# Locating the wanted formation energy among crystals of three elements

Task: find which of 15 crystals of three elements has a formation energy of -0.90 eV/atom, within 0.10 eV/atom. The formation energy is calculated for one candidate at a time with r2SCAN in VASP 6.6.1. The following mean nearest-neighbour distances come from earlier calculations on the candidates.

| candidate | structure | mean nearest-neighbour distance (Å) |
|---|---|---|
| TiGeO4 | F-43m | 1.757 |
| Ti3SbO2 | P-3m1 | 2.269 |
| InPd2As | Pmn2_1 | 2.591 |
| CsAgF3 | I4/mcm | 2.325 |
| Si3Ge12Sn | Pm | 2.435 |
| NaCdF3 | cubic perovskite | 2.366 |
| TiTa2C3 | Immm | 2.200 |
| Mg2AsBr | R3m | 2.551 |
| TiNbO4 | I-4m2 | 1.997 |
| Mg6Sb3As | R-3m | 2.735 |
| ZrHf2Nb | Pmm2 | 2.984 |
| TiSi4C5 | R3m | 1.899 |
| Ag2Hg4Pd3 | Fmm2 | 2.836 |
| CdSiAs2 | Aem2 | 2.405 |
| Sc2InPd | F-43m | 2.930 |

The choice is guided by earlier results for crystals of three elements: a larger mean nearest-neighbour distance there mostly comes with a higher formation energy. The search starts with Ti3SbO2, whose formation energy comes out as -1.71 eV/atom. Since the value is too low, the next candidate is Mg2AsBr, whose mean nearest-neighbour distance is larger (2.551 Å). Result: -0.92 eV/atom. The crystal therefore meets the target -0.90 eV/atom, which completes the search.